**Tuning of the electron affinity of GaAs (zinc blende) by thickness of a film with (110) faces**

The thickness of a film with (110) faces at which the electron affinity of GaAs (zinc blende) reaches 3.54 eV within 0.02 eV is sought. It is determined by WC calculations with SIESTA 5.4.2. Runs are restricted to 4, 8, 12.1 and 16.1 Å, and no other settings can be used.

At 16.1 Å, a value of 3.96 eV is obtained. The opening run at the outermost setting gave too high a value. The search was accordingly continued on the only side left, with 12.1 Å, for which 3.89 eV was obtained. The direction was right, but the change was too small. At 8 Å, further on, 3.86 eV is obtained. Continuing in the same direction, a run at 4 Å gives 3.54 eV. This is within the tolerance, and the search ends.